For Pd2Ge (P-62m), the biaxial strain in the (10-10) plane is sought at which the mean nearest-neighbour distance comes to 2.4882 Å, with a tolerance of 0.0020 Å. Each run is a PBEsol calculation in Quantum ESPRESSO. Calculations are available only at 0, +1.5, +3 and +4.5 %.

The initial run is made at 0 % and gives 2.5208 Å.

A value that is too high at the extreme setting of the range leaves only one direction open. The search continued with +1.5 % and obtained 2.5129 Å.

The result approached the target but did not reach it. A further step to +3 % gives 2.4993 Å.

From a linear estimate through the last two points, the target lies at about +4.2 %. The next run therefore uses +4.5 % and gives 2.4873 Å.

This satisfies the tolerance around the target 2.4882 Å, and the search concludes after four runs.